The question is which biaxial strain in the (0001) plane brings the mean nearest-neighbour distance of Si3C (R3m) to 2.0343 Å, within 0.0010 Å. Each run uses PBEsol in SIESTA. Available settings for runs: -2.4, -1.2, 0, +1.2 and +2.4 %, and none in between.

At 0 %, the result is 2.0239 Å. The value so far is too low. Since stretching a crystal usually moves its atoms apart, the next run uses +2.4 %, which gives 2.0341 Å. This is within tolerance of the target, 2.0343 Å, and the search ends after two runs.